Finding, among crystals of three elements, a crystal that meets a required volume per atom

Which of 10 crystals of three elements has a volume per atom of 11.34 Å³, within 0.70 Å³? Calculations with MACE-MPA-0 in MACE 0.3.16 answer this, one candidate at a time.

Each candidate's mean atomic mass is known beforehand, as the following table shows.

```
candidate,structure,mean atomic mass (u)
ZrWSi4,P2,64.6
Ge3Sn7C2,P3m1,89.4
Mn12Si3Ge,Pm-3m,51.0
InB2P3,Imm2,38.2
PdPtGe2,Pmc2_1,111.7
MnAl4Au,I422,60.0
Hf3TiO8,P4/mmm,59.3
BaAgBi,P6_3/mmc,151.4
Sc3GaO6,R32,30.1
NiRu4Si10,I4/m,49.6
```

Previous calculations on crystals of three elements indicate that the volume per atom is mostly larger where the mean atomic mass is higher. This relation, limited to crystals of three elements, is used to choose the next candidate.

The first candidate is InB2P3, whose volume per atom comes out as 15.30 Å³. To bring the result down, a crystal with a lower mean atomic mass is chosen, namely Sc3GaO6 at 30.1 u, and it yields 11.48 Å³. This meets the target 11.34 Å³ within the tolerance, and the search among the crystals concludes after two runs.